**Search among indium-doped crystals for a specified change in volume per atom**

A crystal with a change in volume per atom of 1.2 %, within a tolerance of 0.1 %, is sought among 10 indium-doped crystals. Calculations are performed one crystal at a time, with r2SCAN in the unnamed code. Earlier calculations provide the distance to the site's neighbours for every candidate, as shown below.

```
candidate  crystal structure                      defect  mean distance to neighbours (Å)
ZnCd5Te5S               P3m1  In-doped, cell of 36 atoms                           2.8210
Si8GeC7                   Pm  In-doped, cell of 32 atoms                           2.1900
SiC              zinc blende  In-doped, cell of 54 atoms                           2.1233
Mg2SiO4               spinel  In-doped, cell of 56 atoms                           2.2569
CdPbSeS                  R3m  In-doped, cell of 28 atoms                           2.7210
GaP                     R-3m  In-doped, cell of 52 atoms                           2.5396
SiGe                      P1  In-doped, cell of 48 atoms                           2.5516
Cu2GeS3                 Imm2  In-doped, cell of 30 atoms                           2.4758
Si15Ge                    Cm  In-doped, cell of 48 atoms                           2.5728
Ge2N2O                Cmc2_1  In-doped, cell of 40 atoms                           2.0673
```

Among indium-doped crystals, a larger distance to the site's neighbours has mostly been found together with a smaller change in volume per atom in earlier results, and the search is guided accordingly.

A first calculation for In-doped SiC gave a change in volume per atom of 1.9 %. To bring the value down, the search moved to a larger distance to the site's neighbours: In-doped Mg2SiO4, with 2.2569 Å, gave 2.6 %. Against the expected trend, In-doped Mg2SiO4 moved the value further from the target. Factors other than the distance to the site's neighbours therefore play a part, and the search goes on. Since the value was above the target, In-doped Si15Ge was tried next, with a larger distance to the site's neighbours of 2.5728 Å. The result was 1.2 %. With this result inside the tolerance, the search among the crystals was concluded after three runs.